Matching a target Debye temperature within a set of crystals that contain arsenic

This section searches 11 crystals that contain arsenic for a Debye temperature of 327.55 K within 7.00 K. Each candidate is calculated in turn with LDA in CP2K.

We start from the known mean atomic mass of the candidates, listed below.

| candidate | structure | mean atomic mass (u) |
|---|---|---|
| In3AsPN | P3m1 | 77.4 |
| GaIn3As4 | P-43m | 89.2 |
| Al3BiSbAs | P3m1 | 81.1 |
| Al2AsP | Pmn2_1 | 40.0 |
| Al2Ga2SbAs3 | Cmm2 | 67.5 |
| AlIn2Sb2As | P3m1 | 95.8 |
| Ca4As2O | I4/mmm | 46.6 |
| Al4SbAs3 | Cm | 56.8 |
| AlGaIn2Sb3As | Amm2 | 95.8 |
| GaInAsN | R3m | 68.4 |
| Cd2Sn2AsP3 | C2 | 78.8 |

Earlier results establish a rule that holds for crystals that contain arsenic: as the mean atomic mass rises, the Debye temperature mostly falls. This rule steers the search.

The search starts at Al4SbAs3, whose Debye temperature is 363.17 K.

Since the result is too high, the next candidate has a higher mean atomic mass. We choose Al2Ga2SbAs3 (67.5 u) and obtain 337.36 K.

A straight line through the last two results crosses the target at a mean atomic mass near 71.6 u. We therefore calculate GaInAsN, whose mean atomic mass of 68.4 u is closest, and get 323.15 K.

This crystal is the one the search looks for, so it ends here.